The volume per atom of YAl3O6 (R3) is to reach 9.30 Å³ within 0.01 Å³. The strain along [0001] under uniaxial stress needed is found by calculations with LDA in VASP 6.6.1. Runs are possible only at -3.6, -2.4, -1.2 and 0 %.

At 0 % the value is 9.38 Å³. Current value: too high. Because stretching a crystal usually gives it more volume, the search moves to -1.2 % and obtains 9.30 Å³. The search is complete after two runs, as this result lies within tolerance.